The task: find the biaxial strain in its plane at which GeSnSe4 (single layer) has a minimum direct gap of 0.298 eV, within 0.010 eV. We calculate with PBEsol in GPAW. We restrict the search to -1.2, 0, +1.2 and +2.4 %, since these are the only settings at which a run is possible.

The first run, at 0 %, gives 0.372 eV.

The value lies above the target. A single run gives no direction, so we add a second run at -1.2 %, which gives 0.300 eV.

This is within the tolerance, so the search stops here.